# CoAg (P3m1): finding the right biaxial strain in the (0001) plane for a target mean nearest-neighbour distance

Goal for CoAg (P3m1): find the biaxial strain in the (0001) plane at which its mean nearest-neighbour distance reaches 2.5242 Å, within 0.0010 Å. We calculate this with PBEsol in Quantum ESPRESSO. The available settings are limited to -1.5, -1, -0.5 and 0 %, and the answer must be sought among these.

Starting point -1 %, result 2.5112 Å. 0 % is the next setting to try, since the current value is too low and stretching a crystal usually moves its atoms apart. It comes out at 2.5240 Å. That is within the tolerance, so the search stops here after two runs.